We sought, among 10 crystals that contain zinc, a crystal with a maximum atomic spin moment of 2.866 μB, within 0.100 μB. The maximum atomic spin moment was calculated for one candidate at a time with PBE in Quantum ESPRESSO. The mean nearest-neighbour distance of each candidate, as known from earlier calculations, is listed in the table below.

```
candidate  structure  mean nearest-neighbour distance (Å)
ZnFeNiAu        Pmm2                               2.6029
Zn3Cu2O5         R3m                               1.9741
ZnCdCu2F8       I422                               1.9885
Mn4ZnO8         C2/m                               1.9447
MnZnAlCu        P4mm                               2.6010
ZnCoNiSn        P4mm                               2.6019
ZnCrAlFe        P4mm                               2.5680
MnZnTe2        P-3m1                               2.8935
ZnIn4CuO8      F-43m                               2.0946
ZnCrInFe        P4mm                               2.6601
```

Among crystals that contain zinc, a larger mean nearest-neighbour distance has in earlier results mostly gone with a larger maximum atomic spin moment. The selection of candidates was guided accordingly.

The calculation for MnZnAlCu, the first candidate, gives 2.560 μB.

The value lies below the target. The next candidate, ZnFeNiAu, has a larger mean nearest-neighbour distance of 2.6029 Å and yields 2.850 μB.

The search thus ends with this crystal, whose value agrees with the target of 2.866 μB within the tolerance.